**Search among crystals that contain gallium for a target maximum zone-centre phonon frequency without LO shift**

Search over 14 crystals that contain gallium for a maximum zone-centre phonon frequency without LO shift of 547.8 cm⁻¹, to within 20.0 cm⁻¹. Calculations: r2SCAN in VASP, one crystal at a time. Earlier calculations already give the mean nearest-neighbour distance of every candidate. Listed below.

<table>
<tr><th>candidate</th><th>mean nearest-neighbour distance (Å)</th></tr>
<tr><td>AlGa2As3 (P3m1)</td><td>2.45</td></tr>
<tr><td>ScAl2GaN4 (P3m1)</td><td>1.93</td></tr>
<tr><td>Sc2GaN3 (I4/mmm)</td><td>2.15</td></tr>
<tr><td>Ga4AsP3 (P-43m)</td><td>2.38</td></tr>
<tr><td>AlGaO3 (R3c)</td><td>1.88</td></tr>
<tr><td>Ga3Sb2P (Imm2)</td><td>2.46</td></tr>
<tr><td>V2Ga (I4/mmm)</td><td>2.57</td></tr>
<tr><td>YAl2GaN4 (P3m1)</td><td>1.95</td></tr>
<tr><td>AlGa3P4 (P3m1)</td><td>2.36</td></tr>
<tr><td>Ga2AsP (R3m)</td><td>2.38</td></tr>
<tr><td>AlGaB2N4 (R3m)</td><td>1.66</td></tr>
<tr><td>TiGa (P4/nmm)</td><td>2.82</td></tr>
<tr><td>Al2GaSb3 (I-4m2)</td><td>2.67</td></tr>
<tr><td>MgScGaC2 (P-4m2)</td><td>2.25</td></tr>
</table>

For crystals that contain gallium, a larger mean nearest-neighbour distance has mostly gone with a lower maximum zone-centre phonon frequency without LO shift in earlier results. This guides the choice here.

Started with Sc2GaN3. Its maximum zone-centre phonon frequency without LO shift comes out at 674.1 cm⁻¹. The value is too high, so the next pick has a larger mean nearest-neighbour distance. AlGa3P4, with 2.36 Å, gives 451.3 cm⁻¹. The last two results, joined by a straight line, meet the target at a mean nearest-neighbour distance of about 2.27 Å. Of the remaining crystals, MgScGaC2 (2.25 Å) is closest. It gives 544.3 cm⁻¹. This is the crystal sought (target 547.8 cm⁻¹). Search stopped after three runs.